Locating the share of Al replaced by In that yields the required lattice parameter a in YAl3N4 (Cmmm)

To find the share of Al replaced by In giving YAl3N4 (Cmmm) a lattice parameter a of 6.3760 Å (tolerance 0.0300 Å), a series of PET-OMat-S calculations was carried out in UPET. Runs can be carried out at 0, 33.3, 66.7 and 100 %, and nowhere in between.

The first run, at 0 %, gives 6.1406 Å. With the first result too low at an end of the range, only one side of the settings was left to try. Setting 66.7 % came next and yielded 6.5413 Å. On a linear estimate from the two latest runs, the target lies near 39 %. The nearest setting is 33.3 %, giving 6.3753 Å. This lies within the tolerance, so the search ends here.